Question: at which biaxial strain in the (0001) plane does the minimum direct gap of W2Te3Se (P3m1) reach 1.02 eV, within 0.01 eV? Calculations with rev-vdW-DF2 in Quantum ESPRESSO answer it. The calculations can be done at -2.4, -1.6, -0.8 and 0 % and at no other setting.

At 0 %, the first run gives 0.83 eV. The first run used a setting at one end of the range. Its result was too low. Only settings on one side remain. The next run uses -0.8 % and gives 0.92 eV. The last two runs define a straight line. It hits the target near -1.69 %. The run at -1.6 %, the nearest setting, gives 1.02 eV. That meets the tolerance, and the search stops after three runs.